## Finding the biaxial strain in the (0001) plane that gives SiC (P6_3mc) a chosen mean nearest-neighbour distance

The question here is at which biaxial strain in the (0001) plane the mean nearest-neighbour distance of SiC (P6_3mc) reaches 1.888 Å, to within 0.001 Å. We answer it with PET-OMAD-S+D3(BJ) calculations in UPET. Runs were not possible at arbitrary settings. We could use 0, +1.5, +3 and +4.5 % and no others.

At 0 %, the starting point, the calculation yields 1.875 Å. The result so far is too low. Since stretching a crystal usually moves its atoms apart, the next setting should lie on the side that corrects this, so we ran +1.5 %, which gave 1.883 Å.

A straight line through the last two runs reaches the target at about +2.4 %. The nearest available setting is +3 %, which gives 1.886 Å. A linear estimate from the last two runs puts the target at roughly +4.0 %. The nearest setting available is +4.5 %, and the run there yields 1.888 Å. At +4.5 % we get 1.888 Å, close enough to 1.888 Å, so the search ends after four runs.